In this part we want to find the thickness of a film with (110) faces at which the work function of TaVC2 (P4/mmm) reaches 3.74 eV, within 0.02 eV. To answer this we ran calculations with r2SCAN in the unnamed code. Only the settings 4.4, 6.5, 8.7 and 10.9 Å were possible for the runs.

The run at 4.4 Å comes out at 3.49 eV.

The value from the first run, at the extreme setting, was too low. With only one direction left to go, we moved on to 6.5 Å. This run gave 3.73 eV.

This is close enough to 3.74 eV, and we are done after two runs.